## Selecting from crystals that contain hydrogen on the basis of effective electron mass

This study searches 11 crystals that contain hydrogen for an effective electron mass of 0.433 mₑ within 0.050 mₑ. Each candidate is evaluated in turn with vdW-DF-cx as implemented in SIESTA.

Previously computed values of the minimum direct gap are collected for all candidates in the following table.

| candidate | structure | minimum direct gap (eV) |
|---|---|---|
| MgH2 | Pbcn | 3.910 |
| Sc2H3Br3 | R32 | 2.060 |
| K2HBrO | P2_1/m | 3.826 |
| KScH2F2 | R3m | 3.486 |
| RbCdHCO3 | P-6m2 | 1.098 |
| CdAgHCO3 | P-6m2 | 2.154 |
| KCdHCO3 | P-6m2 | 1.404 |
| H2SO3 | P1 | 5.210 |
| CaH12Br2O6 | P321 | 4.366 |
| ScInH2F2 | R3m | 1.470 |
| KAl2TlH8 | Cmmm | 2.578 |

Earlier results for crystals that contain hydrogen indicate that those with a larger minimum direct gap mostly also have a larger effective electron mass, and this trend guides the choice of candidates.

The first candidate, MgH2, gives an effective electron mass of 0.518 mₑ. The result is above the target, so K2HBrO, with a smaller minimum direct gap of 3.826 eV, is calculated next and gives 0.424 mₑ. The target is reproduced within the tolerance, and this crystal is accordingly selected.